Calculations with PBE in GPAW were used to determine the share of Se replaced by S for which SiGeSn2Se8 (single layer) reaches an ionisation energy of 5.75 eV, within 0.04 eV. The available runs are restricted to 0, 25, 50, 75 and 100 %, and intermediate settings were not computed.

The first run, at 75 %, gives 6.26 eV. As the result is too high and the direction is not yet known, a second run at 100 % followed, giving 6.47 eV. A straight line through the last two runs reaches the target at about 14 %. The nearest available setting is 25 %, which gives 5.94 eV. The change was in the right direction but too small, and the next run, at 0 %, goes further. It gives 5.74 eV. This is within the tolerance, which ends the search after four runs. An interpolation between the runs puts the point of exactly 5.75 eV near 1.2 %.

All of these runs are collected in the following table in the order in which they were carried out.

```
share replaced (%)  ionisation energy (eV)
75                                    6.26
100                                   6.47
25                                    5.94
0                                     5.74
```